**A search of crystals of space group Pm for a given estimated Vickers hardness**

The estimated Vickers hardness is to be calculated with PET-MAD-S 1.6 in UPET, one crystal at a time, until one of 13 crystals of space group Pm is found with a value of 7.33 GPa, within 0.10 GPa.

Before the search starts, the volume per atom of the candidates is already available from earlier calculations. The values are collected here.

```json
[
  {"candidate": "Ga2In2SbAs3", "volume per atom (Å³)": 26.929},
  {"candidate": "Al2GaIn5Sb2As6", "volume per atom (Å³)": 27.736},
  {"candidate": "Al4GaInN6", "volume per atom (Å³)": 11.380},
  {"candidate": "Al2Ga2SbAsP2", "volume per atom (Å³)": 23.102},
  {"candidate": "Ge3Sn3N8", "volume per atom (Å³)": 14.493},
  {"candidate": "In2BSb2As", "volume per atom (Å³)": 26.527},
  {"candidate": "Al6In2As5N3", "volume per atom (Å³)": 18.311},
  {"candidate": "Al4In2As5P", "volume per atom (Å³)": 24.199},
  {"candidate": "Al2In8Sb3AsP6", "volume per atom (Å³)": 27.422},
  {"candidate": "Ga4In4Sb7As", "volume per atom (Å³)": 31.161},
  {"candidate": "GaIn3SbP3", "volume per atom (Å³)": 26.431},
  {"candidate": "AlIn5As5P", "volume per atom (Å³)": 26.950},
  {"candidate": "Al3GaP4", "volume per atom (Å³)": 20.519}
]
```

Among crystals of space group Pm, a larger volume per atom has mostly gone together with a lower estimated Vickers hardness in earlier results. The search uses this as a guide.

Al4In2As5P is calculated first, and its estimated Vickers hardness is 5.26 GPa.

Because the last result falls short of the target, Al3GaP4 is taken next for its smaller volume per atom of 20.519 Å³. Its result is 7.31 GPa.

The result matches the target of 7.33 GPa within the tolerance, and this crystal is the one sought. The search ends after two runs.